Question: which of 14 point defects in crystals that contain sulfur reaches a change in volume per atom of -6.45 %, within 0.20 %? I answer it one calculation at a time, with r2SCAN+D3(BJ) in VASP 6.6.1.

The distance to the site's neighbours of every candidate is already known from earlier calculations. I list them here.

| candidate | crystal structure | defect | mean distance to neighbours (Å) |
|---|---|---|---|
| PtSnS4 | P-3m1 | I-doped, cell of 24 atoms | 2.73 |
| GaInS2 | P6_3mc | 12.5% Pb | 2.74 |
| NbMoSe3S | P3m1 | As-doped, cell of 36 atoms | 2.55 |
| ZrHfS4 | C2/m | 25% Bi | 2.68 |
| NbWSe3S | P3m1 | Mo-doped, cell of 24 atoms | 2.54 |
| WMoSe2S2 | P-6m2 | P-doped, cell of 24 atoms | 2.42 |
| W3MoSeS7 | P3m1 | 14.3% Sb | 2.88 |
| Nb2W2SeS7 | P3m1 | 14.3% Sb | 3.00 |
| ZrTiSe2S2 | P3m1 | Br-doped, cell of 24 atoms | 2.71 |
| Mo2TeSe2S | P3m1 | Sb-doped, cell of 24 atoms | 2.73 |
| Ta2Se3S | P3m1 | I-doped, cell of 24 atoms | 2.86 |
| W3MoS8 | P-6m2 | 11.1% Ta | 2.44 |
| ZrHf2SeS5 | P3m1 | Sb-doped, cell of 36 atoms | 2.93 |
| GaS | P6_3/mmc | 25% C | 2.20 |

For point defects in crystals that contain sulfur, I know from earlier results that the change in volume per atom is mostly larger when the distance to the site's neighbours is larger. I pick candidates accordingly.

Starting with ZrHfS4 with 25% Bi: 2.12 %.

The result is above the target, so the next pick has a smaller distance to the site's neighbours. That is GaS with 25% C, with 2.20 Å, and it gives -6.35 %.

This crystal meets the target. Done after two runs.